We seek the pressure that brings the volume per atom of HfS2 (CdI2 type) to 19.9 Å³, within 0.2 Å³, using r2SCAN+D3(BJ) calculations in the unnamed code. Restriction: the setting is limited to 0, 2, 4 and 8 GPa.

Starting at 0 GPa: 22.4 Å³. Result so far: too high. Known relation: pressure lowers the volume per atom. Next setting accordingly: 2 GPa. Value: 21.2 Å³. The linear estimate is about 4.2 GPa, and the nearest setting available is 4 GPa. It gives 20.5 Å³. The step helped but fell short. Going further, to 8 GPa, gives 19.4 Å³. The available settings do not reach 19.9 Å³ within the tolerance. The bracketing neighbours are 4 GPa and 8 GPa, and the closer of the two is 8 GPa, with 19.4 Å³. Joining the two results by a straight line, the target corresponds to about 6.2 GPa.